# Search over biaxial strain in the (001) plane for a wanted volume per atom of Mg2SiSnN4 (I-4)

This workflow looks for the biaxial strain in the (001) plane that brings the volume per atom of Mg2SiSnN4 (I-4) to 12.206 Å³, allowing a deviation of 0.010 Å³, and answers the question with PBEsol calculations in VASP 6.6.1. No runs can be made between the listed settings, which are -2, -1, 0, +1 and +2 %.

The first run, at +2 %, gives 12.323 Å³.

The latest result is too high. The next setting is taken from the side indicated by the fact that stretching a crystal usually gives it more volume, so the search proceeds to +1 %, where the value is 12.269 Å³.

A linear estimate based on the last two runs gives about −0.2 %, and the run at the nearest available setting, 0 %, results in 12.203 Å³.

The result is within the tolerance, so the workflow accepts it and stops the search.

The following table gathers the runs from the preceding steps, kept in the order in which they were made.

| strain (%) | volume per atom (Å³) |
|---|---|
| 2 | 12.323 |
| 1 | 12.269 |
| 0 | 12.203 |